We seek the biaxial strain in the (0001) plane at which Ge2Bi2Te5 (P-3m1) has a volume per atom of 30.697 Å³, to within 0.020 Å³. The volume per atom is calculated with rev-vdW-DF2 using Quantum ESPRESSO. Consider only -1.5, -1, -0.5 and 0 %, since runs at any other setting are not possible here.

At −0.5 %, the calculation yields 31.018 Å³. The value so far is too high. Since stretching a crystal usually gives it more volume, the next setting is −1 %. It gives 30.846 Å³. From the last two runs, a linear estimate gives −1.43 %. The run at the nearest setting, −1.5 %, yields 30.704 Å³. The value is accepted. In total, three runs were made.